Screening crystals that contain arsenic for a target Debye temperature

This section searches 10 crystals that contain arsenic for one with a Debye temperature of 303.09 K, within 5.00 K, calculating one candidate at a time with LDA in VASP. Earlier calculations give the following values of mean nearest-neighbour distance for the candidates.

| candidate | mean nearest-neighbour distance (Å) |
|---|---|
| Ca2AsI (R-3m) | 2.9601 |
| MgZnGe2As4 (I-4) | 2.4477 |
| PtAs2 (C2/c) | 2.4100 |
| Ga3As2N (P3m1) | 2.1830 |
| InPt2As (Pmn2_1) | 2.5579 |
| AlGaIn2SbAs3 (Pmm2) | 2.5208 |
| Al2AsP (P3m1) | 2.3855 |
| In5SbAs2P2 (I-4m2) | 2.5929 |
| Al3Ga2As5 (R3m) | 2.4362 |
| Ga3As2P (I-4m2) | 2.3887 |

Since earlier results for crystals that contain arsenic show a lower Debye temperature mostly where the mean nearest-neighbour distance is larger, the candidates are chosen with this in mind. The search begins with InPt2As, which gives 226.54 K. The next candidate, Al2AsP, has a smaller mean nearest-neighbour distance (2.3855 Å), as the last result was too low. It gives 440.55 K. Linear estimate from the last two results: a mean nearest-neighbour distance of about 2.4962 Å. Nearest among those left is AlGaIn2SbAs3 with 2.5208 Å. Its result is 272.54 K. According to a straight line through the last two results, the target corresponds to a mean nearest-neighbour distance near 2.4962 Å. MgZnGe2As4, whose mean nearest-neighbour distance of 2.4477 Å is closest among those left, yields 301.48 K. The target of 303.09 K is met within the tolerance by this crystal, and no further candidates are needed.